# Worked example: the biaxial strain in its plane at which WMoO6 (single layer) reaches a given minimum direct gap

We wish to know the biaxial strain in its plane at which the minimum direct gap of WMoO6 (single layer) comes to 3.00 eV, give or take 0.02 eV. Calculations with r2SCAN, carried out in VASP 6.6.1, will settle the question. The crystal structures had been relaxed beforehand with PBE. It should be borne in mind that the computations are limited to 0, +1.5, +3 and +4.5 %.

A first calculation at 0 % yields 2.80 eV. With the first run made at a limit of the range and its value too low, settings on only one side are left for consideration. +3 % is selected next. The result is 3.14 eV.

Drawing a straight line through the two most recent results, we expect the target near +1.8 %. We therefore run at +1.5 %, the closest setting to hand, and obtain 2.99 eV. This is within the tolerance, so the search stops here.

Below, the runs just described are set out in the order in which they were carried out.

| strain (%) | minimum direct gap (eV) |
|---|---|
| 0 | 2.80 |
| 3 | 3.14 |
| 1.5 | 2.99 |